**Finding a target longitudinal speed of sound within crystals of three elements**

Using MACE-MPA-0 in MACE 0.3.16, I calculate the longitudinal speed of sound of 15 crystals of three elements one at a time until one gives 5.29 km/s within 0.10 km/s. The table gives the mean nearest-neighbour distance of each candidate, taken from earlier calculations.

```
candidate         structure  mean nearest-neighbour distance (Å)
Cu4AgSn                  C2                                 2.65
Hf2GeN4              P2_1/m                                 1.95
K6BrCl5                P2/m                                 3.20
Ga3In2As5                C2                                 2.53
Si7Ge8Sn              F-43m                                 2.42
Zr2RuC             P6_3/mmc                                 2.43
MgCd4Te5               Imm2                                 2.86
ScInO3     cubic perovskite                                 2.22
AgPd2Sn              P4/mmm                                 2.84
Mn3GaCo4           I4_1/amd                                 2.49
Hf5TiN6                C2/m                                 2.24
CoNi2Pd                 R3m                                 2.51
NaBiTe2                Fdd2                                 3.04
NbCo2Mo                Cmmm                                 2.66
PdPtS2                 Pmm2                                 2.34
```

I chose candidates with this in mind: among crystals of three elements, earlier results show that the longitudinal speed of sound is mostly lower where the mean nearest-neighbour distance is larger. Starting with MgCd4Te5, I obtain a longitudinal speed of sound of 3.10 km/s. The result is too low. I move to a smaller mean nearest-neighbour distance and try Hf5TiN6 (2.24 Å), which gives 6.05 km/s. A straight line through the last two results puts the target at a mean nearest-neighbour distance of about 2.40 Å. Of the remaining candidates, Si7Ge8Sn comes nearest (2.42 Å), and it gives 5.37 km/s. With this result, the search is complete. This is the crystal I was after.